## A prescribed volume per atom for MgSc2O4 (R3m) and the pressure required to reach it

The pressure at which the volume per atom of MgSc2O4 (R3m) attains 12.007 Å³, to within 0.040 Å³, is to be determined. For this purpose, calculations are carried out with PBEsol using VASP. The settings open to calculation are restricted to 0, 2.5, 5 and 10 GPa.

The search is begun at 2.5 GPa, where 11.884 Å³ is obtained.

Because the current result is too low and pressure lowers the volume per atom, the search proceeds to 0 GPa. The value found there is 12.081 Å³.

The search ends without a setting that satisfies the tolerance. The target of 12.007 Å³ is enclosed by the results for 0 GPa and 2.5 GPa, two neighbouring settings, and the smaller deviation is found at 0 GPa, where the value is 12.081 Å³. Linear interpolation places the target at about 0.9 GPa.